# Searching crystals that contain phosphorus for a given bulk modulus

There are 11 crystals that contain phosphorus to choose from. We look for one with a bulk modulus of 59 GPa, within 4 GPa, calculating one candidate at a time with SevenNet-0 in SevenNet. The following table gives the mean nearest-neighbour distance of the candidates. The values come from earlier calculations.

| candidate | mean nearest-neighbour distance (Å) |
|---|---|
| Al4As3P (Pm-3m) | 2.6234 |
| Al4Ga2As4PN (C222) | 2.2560 |
| Sc8P3I3 (C2/m) | 2.6867 |
| Al6PN5 (Cm) | 1.9398 |
| Ba2LaPO6 (Fm-3m) | 2.0697 |
| Ga2In2SbP3 (Pm) | 2.4781 |
| Al2In4SbAs4P (P1) | 2.5251 |
| EuZnAlP2 (P2_1/m) | 2.5455 |
| Ca3Ag3As2P (P-62m) | 2.8200 |
| Li3LaSbP (P3m1) | 2.7166 |
| B2PN (R3m) | 1.6867 |

Among crystals that contain phosphorus, a larger mean nearest-neighbour distance has in earlier results mostly gone together with a lower bulk modulus. The search draws on this tendency.

1. A first calculation for EuZnAlP2 gives a bulk modulus of 69 GPa.
2. The next candidate, Sc8P3I3, has a larger mean nearest-neighbour distance of 2.6867 Å, since the last result was too high. It gives 59 GPa.

This meets the target of 59 GPa within the tolerance. The crystal sought has been found after two runs.